The question is which of 15 crystals that contain niobium has a Young's modulus of 179.14 GPa, within 10.00 GPa. I calculated the Young's modulus for one candidate at a time, with PET-OMAD-S in UPET. I looked up the formation energy for each candidate in earlier calculations. The table below lists them.

```json
[
  {"candidate": "Nb8CN5", "structure": "C222", "formation energy (eV/atom)": -1.100},
  {"candidate": "TaNb2W3C5", "structure": "Cm", "formation energy (eV/atom)": -0.311},
  {"candidate": "Zr3Ta2Nb2N7", "structure": "R3m", "formation energy (eV/atom)": -1.499},
  {"candidate": "NbW2Si6", "structure": "C2/m", "formation energy (eV/atom)": -0.485},
  {"candidate": "ScTa2NbRe2", "structure": "Cm", "formation energy (eV/atom)": -0.105},
  {"candidate": "Ti2NbRu3", "structure": "Cmmm", "formation energy (eV/atom)": -0.558},
  {"candidate": "NbWSi4", "structure": "Cmmm", "formation energy (eV/atom)": -0.504},
  {"candidate": "NbSi3C4", "structure": "P3m1", "formation energy (eV/atom)": -0.095},
  {"candidate": "NbAg3Se4", "structure": "Imm2", "formation energy (eV/atom)": -0.226},
  {"candidate": "TaNbCN", "structure": "R-3m", "formation energy (eV/atom)": -0.973},
  {"candidate": "NbSiGeC", "structure": "P3m1", "formation energy (eV/atom)": 0.143},
  {"candidate": "Nb3Sb", "structure": "Pm-3n", "formation energy (eV/atom)": -0.328},
  {"candidate": "NbGaC2", "structure": "P3m1", "formation energy (eV/atom)": 0.412},
  {"candidate": "Ta2Nb2VN5", "structure": "C2/m", "formation energy (eV/atom)": -1.149},
  {"candidate": "TaNbC2", "structure": "C2/c", "formation energy (eV/atom)": -0.664}
]
```

Earlier results tell us something about crystals that contain niobium. When the formation energy is higher, the Young's modulus is mostly lower. I relied on that.

The search began with Nb8CN5. That gives 350.38 GPa. The value is too high. Next came TaNb2W3C5, with a higher formation energy of -0.311 eV/atom. That gives 415.84 GPa. The rule of thumb doesn't hold for TaNb2W3C5. Its result moved away from the target, so formation energy is not the whole story. To bring the result down, NbGaC2 is calculated next, with a higher formation energy of 0.412 eV/atom. It gives 127.38 GPa. A straight line through the last two points suggests a formation energy of about 0.282 eV/atom. So I took NbSiGeC, at 0.143 eV/atom, the closest remaining match. That gives 132.00 GPa. Too low, so I picked NbSi3C4, whose formation energy is lower at -0.095 eV/atom. Its result is 174.42 GPa. That matches the target of 179.14 GPa. The search ends with this crystal, after five runs.